Which share of N replaced by C brings HfN (rock salt) to the desired lattice parameter a

Using LDA in GPAW, I searched for the share of N replaced by C at which the lattice parameter a of HfN (rock salt) equals 4.480 Å, within a tolerance of 0.005 Å. Runs are possible only at the following settings: 0, 25, 50, 75 and 100 %.

A first run at 100 % gave a value of 4.579 Å.

With the extreme setting of the first run giving too high a result, every remaining candidate lay on a single side of it. Of these, 75 % was tried next, and the calculation returned 4.552 Å.

Drawing a straight line through the last two results, one arrives at about 8 %. The closest setting available is 0 %, and it gave 4.469 Å.

As the runs at 0 % and 75 % lie on either side of the target, the next run was at 50 %, between them, giving 4.524 Å.

The target therefore lies between the results at 0 % and 50 %, so the next run was at 25 %, between the two. It gave 4.496 Å.

No setting meets the requirement. The target of 4.480 Å lies between the results for 0 % and 25 %, which are neighbouring settings, but neither result is within the tolerance. The closer of the two is 0 %, with 4.469 Å. A straight line between the two results reaches 4.480 Å at about 10 %.